We want the strain normal to the plane of Mg5ZnO6 (C2/m) to come to −0.59 %, within 0.10 %, and ask which biaxial strain in the (001) plane achieves this. The answer comes from SevenNet-0 calculations in SevenNet. Only the settings -2, -1, +1 and +2 % are open to calculation, and no values in between can be tried.

We begin at −1 % and obtain 0.60 %. So far the value is too high. Physics gives a clear hint here: a crystal that is stretched in a plane usually gets thinner across it. Following that hint, we move to +1 % and obtain −0.59 %. That is close enough to the target of −0.59 %, so we stop.